At which biaxial strain in the (001) plane does the minimum direct gap of OsSnO (Pmn2_1) reach 0.519 eV, within 0.020 eV? I answer this question with calculations using r2SCAN in VASP. Before these calculations, I relaxed the structures with a different method, PBEsol. The available data are limited to the settings -1.2, 0, +1.2 and +2.4 %.

A first calculation at +2.4 % yields 0.895 eV. I began at one end of the range of settings, and the result there was too high. All remaining candidates lie on the opposite side, so the second run uses +1.2 %. It gives 0.780 eV.

On a linear estimate from the last two runs, the target lies at about -1.5 %. The next run was therefore at -1.2 %, which is as close as the settings allow, and it gives 0.531 eV. With this result inside the tolerance, no further runs are needed. The search took three runs.